The aim is to find the biaxial strain in the (010) plane that brings the volume per atom of FeCoNi2 (Pmm2) to 10.78 Å³ with a tolerance of 0.01 Å³. Calculations are carried out at the PBEsol level in VASP. The search is restricted to the discrete settings 0, +0.8, +1.6 and +2.4 %.

An initial run at 0 % yields 10.57 Å³. The present value is too low. Because stretching a crystal usually gives it more volume, the appropriate next setting is +1.6 %, and this yields 10.71 Å³. The last two runs, joined by a straight line, indicate a setting of about +2.40 %. The nearest available choice is +2.4 %, returning 10.78 Å³. The result agrees with 10.78 Å³ to within the tolerance, so the search ends here, after three runs in total.

For reference, the complete set of runs is given below in order of execution.

```
strain (%)  volume per atom (Å³)
0                          10.57
1.6                        10.71
2.4                        10.78
```